We searched 14 crystals that contain gallium for one with a maximum zone-centre phonon frequency without LO shift of 208 cm⁻¹ (within 20 cm⁻¹). Candidates were calculated one after another with PET-MAD-S 1.6 in UPET.

Each candidate's mean atomic mass was available before the search:

| candidate | structure | mean atomic mass (u) |
|---|---|---|
| Cs2GaTlI3F3 | R3m | 98 |
| YGa2InN4 | I-4m2 | 50 |
| AlGaB2N4 | P3m1 | 22 |
| LiGaPd2 | Heusler | 72 |
| AlGaTlSb3 | P3m1 | 111 |
| Ga2InB3As2P4 | P1 | 47 |
| AlGaIn4Sb6 | Cm | 107 |
| Al2GaInSb4 | P-4m2 | 91 |
| AlGa4N5 | R-3m | 38 |
| AlGa4Sb5 | I-4m2 | 91 |
| Ga2SbAsP2 | Imm2 | 66 |
| Al4Ga2AsN5 | Cm | 33 |
| Ga2SbAs | R3m | 84 |
| LaGaPt2Ge | Pmm2 | 134 |

For crystals that contain gallium, earlier results indicated that the maximum zone-centre phonon frequency without LO shift is mostly lower where the mean atomic mass is higher. The choice was guided by this.

1. We started with Ga2SbAsP2, which gave 335 cm⁻¹.
2. Since the result was too high, we chose Ga2SbAs, with a higher mean atomic mass (84 u). Its result was 252 cm⁻¹.
3. This was too high, so a crystal with a higher mean atomic mass came next: Al2GaInSb4, whose mean atomic mass is 91 u. It gave 322 cm⁻¹.
4. For Al2GaInSb4, the value moved away from the target, which showed that the mean atomic mass was not the only factor. We carried on with the search. Since the result was too high, we chose AlGaIn4Sb6, with a higher mean atomic mass (107 u). Its result was 296 cm⁻¹.
5. Too high. The next candidate, AlGaTlSb3, had a higher mean atomic mass of 111 u and came out at 315 cm⁻¹.
6. This went the wrong way for AlGaTlSb3, contrary to the rule of thumb. Clearly the mean atomic mass did not account for everything, and the search continued. Since the result was too high, we chose LaGaPt2Ge, with a higher mean atomic mass (134 u). Its result was 202 cm⁻¹.

So this was the crystal in question, found after six runs.